The question is at which biaxial strain in the (0001) plane the minimum direct gap of Cd3SeS2 (P3m1) reaches 1.072 eV, to within 0.004 eV. We answer it by calculation with r2SCAN+rVV10 in VASP 6.6.1. The geometry of each crystal comes from an earlier relaxation with PBE. The calculations are limited to a fixed set of settings, namely -1.5, -0.75, 0, +0.75 and +1.5 %, and no values in between are available.

A first run at -0.75 % yields 1.027 eV.
The result lies below the target, and one run alone does not tell us the direction. At 0 % we get 1.051 eV.
A linear estimate from the last two runs puts the target at roughly +0.66 %. The nearest setting is +0.75 %, which gives 1.069 eV.
The result is close enough to the target of 1.072 eV, and no further runs are needed.